## Finding the strain along [110] under uniaxial stress that gives Y2Hf2O7 (Fd-3m) the wanted transverse strain

This search concerns Y2Hf2O7 (Fd-3m). We want the strain along [110] under uniaxial stress at which its transverse strain is -0.11 %, within 0.03 %. All runs use PET-OMat-S in UPET. The available settings are -1, -0.5, +0.5 and +1 %. No other values can be used.

The first run is at +1 %. It gives -0.25 %. So far the result is too low. We use a known fact here: a crystal that is stretched in one direction usually shrinks across it. This points to -0.5 %, which gives 0.13 %. We draw a straight line through the last two results. It meets the target at about +0.45 %. We run at +0.5 %, the closest setting we have, and get -0.13 %. This lies within the tolerance. The search took three runs.